**A survey of crystals of four elements in search of a wanted volume per atom**

To find a crystal among 13 crystals of four elements whose volume per atom is 26.278 Å³, within 1.000 Å³, we run PBE calculations in VASP for one candidate at a time. The candidates and their known mean atomic mass are these:

| candidate | structure | mean atomic mass (u) |
|---|---|---|
| ZnNiC2O6 | R-3 | 24 |
| LiLa2ZnIn2 | P-6m2 | 97 |
| Al2Ga3AsP4 | Imm2 | 46 |
| Nb2RuWO8 | Cmm2 | 50 |
| ZrHClO | Pmm2 | 36 |
| La2YNbO7 | Ama2 | 52 |
| ZrTi2TaSi8 | C222 | 49 |
| Zr2NbCN2 | P-3m1 | 53 |
| Nd3AlCoS7 | P6_3 | 62 |
| K4PbTeC | R3m | 72 |
| LaIn2CoNi8 | P4/mbm | 75 |
| Ho3Mn2Te3Se4 | P6_3 | 109 |
| Cd3Pb3Te4Se2 | P3m1 | 136 |

Since earlier results for crystals of four elements show that a higher mean atomic mass mostly goes with a larger volume per atom, this trend serves as a guide in the search.

1. Starting with La2YNbO7, we obtain 14.503 Å³.
2. The value lies below the target, so the next candidate should have a higher mean atomic mass. We choose LiLa2ZnIn2 (97 u) and obtain 26.409 Å³.

This is the crystal that was sought, so the search ends here.